The question is which of 9 crystals that contain potassium comes within 20.00 cm⁻¹ of a maximum zone-centre phonon frequency without LO shift of 203.19 cm⁻¹. Calculations with PBE in VASP 6.6.1 check one candidate at a time. The mean atomic mass of every candidate is already known:

<table>
<tr><th>candidate</th><th>structure</th><th>mean atomic mass (u)</th></tr>
<tr><td>KNbSO2</td><td>P4mm</td><td>39</td></tr>
<tr><td>K2CO3</td><td>P6_3/mmc</td><td>23</td></tr>
<tr><td>KLaMgMoO6</td><td>F-43m</td><td>39</td></tr>
<tr><td>K5NaTe3</td><td>P-62m</td><td>67</td></tr>
<tr><td>K2PdAs2</td><td>Cmcm</td><td>67</td></tr>
<tr><td>K3NaH4</td><td>Pmmm</td><td>18</td></tr>
<tr><td>K2Ca2BiAs</td><td>P4mm</td><td>74</td></tr>
<tr><td>K2Ge2SbP</td><td>P3m1</td><td>63</td></tr>
<tr><td>RbKLa2Te4</td><td>C2/m</td><td>114</td></tr>
</table>

Earlier results for crystals that contain potassium show a trend: as the mean atomic mass grows, the maximum zone-centre phonon frequency without LO shift mostly falls. This trend steers the choice of the next candidate.

For RbKLa2Te4, the first candidate, the calculation gives 138.71 cm⁻¹. That is too low, so the next candidate has a lower mean atomic mass: K2Ca2BiAs, at 74 u. It gives 198.12 cm⁻¹. This crystal meets the target of 203.19 cm⁻¹. The search ends after two runs.